The question was which shear strain between [1-100] and [11-20] gave HgS (P3_221) an effective hole mass of 1.05 mₑ, within 0.01 mₑ. It was answered with calculations using rev-vdW-DF2 in VASP. The workflow allowed runs at 0, +1.5, +3 and +4.5 % and at no other settings.

A first calculation was made at 0 %. The result was 1.16 mₑ. A value that was too high came from the first run, which had used the setting at the end of the range. The search therefore continued with +1.5 % on the only side left, and this run gave 1.04 mₑ. The tolerance was met at this point, and the search ended.